# Adjusting the biaxial strain in the (001) plane until YSc3Al2N6 (C2) has the wanted density

For YSc3Al2N6 (C2), I look for the biaxial strain in the (001) plane at which the density comes to 4.59 g/cm³, within 0.01 g/cm³, using MACE-MPA-0 in MACE. Keep in mind that the setup allows -2, -1, 0, +1 and +2 % and nothing else.

My first run is at 0 %. It gives 4.51 g/cm³.
So far the value comes out too low. I choose -2 % next because stretching a crystal usually lowers its density, and it gives 4.66 g/cm³.
Going by a straight line through the last two points, the target lies at about -1.1 %. So I take -1 %, the nearest setting, which gives 4.59 g/cm³.
This lies within the tolerance, so I stop the search.